Using r2SCAN in VASP 6.6.1, we look for the biaxial strain in the (001) plane at which CoNi2PtSi4 (Pm) reaches a volume per atom of 12.963 Å³, allowing a deviation of 0.030 Å³. The calculations can only be run at the following settings: -1.2, 0, +1.2 and +2.4 %.

At 0 %, the starting point, the result is 12.615 Å³. Our current result is too low. We know from physics that stretching a crystal usually gives it more volume. This points to +1.2 % as the next setting, and the calculation gives 12.788 Å³. A linear estimate based on the last two runs places the target at roughly +2.4 %. At +2.4 %, the closest setting we can use, the result is 12.958 Å³. This is within the tolerance of the target, so the search ends here.